For Ca3SbN (Pm-3m), the strain along [001] under uniaxial stress giving a density of 3.986 g/cm³ within 0.004 g/cm³ is searched for, using LDA as implemented in VASP 6.6.1. The settings considered here are restricted to -1.6, -0.8, 0, +0.8 and +1.6 %.

At 0 %, a value of 3.964 g/cm³ is obtained. It is known that stretching a crystal usually lowers its density. With the current value too low, the calculation was therefore repeated at −1.6 %, which yielded 4.007 g/cm³.

From a straight line through the two most recent results, the target is expected at about −0.82 %. The run is made at −0.8 %, the nearest available setting, and gives 3.985 g/cm³. This lies within the tolerance, and the search was concluded after three runs.